Which of these 8 crystals that contain silicon has a band gap of 2.37 eV, within 0.30 eV? We calculate the band gap one candidate at a time with r2SCAN+rVV10 in the unnamed code. Earlier calculations already give the volume per atom of each candidate, listed below.

```
candidate,structure,volume per atom (Å³)
SiO2,CdI2 type,9.35
SiO2,rutile,7.75
WSi2,I4/mmm,13.35
SiS2,2H-MoS2 type,18.23
SiO2,R32,15.78
SiC,zinc blende,10.30
Ta2Si,I4/mcm,15.91
MoSi2,I4/mmm,13.30
```

Earlier results for crystals that contain silicon show that those with a larger volume per atom mostly have a smaller band gap. We use this to guide the choice. Starting with MoSi2, we get a band gap of 0.00 eV. That is too low, so we moved to a crystal with a smaller volume per atom: SiC, at 10.30 Å³. It gives 1.68 eV. A linear estimate from the last two results points to a volume per atom near 9.07 Å³. The nearest remaining candidate is SiO2 (CdI2 type) (9.35 Å³), which gives 7.21 eV. Here is where things stand: no remaining candidate has a volume per atom between 9.35 Å³ and 10.30 Å³, which is the window the results and the search rule point to. The nearest value we found was 1.68 eV, for SiC. That closes the search.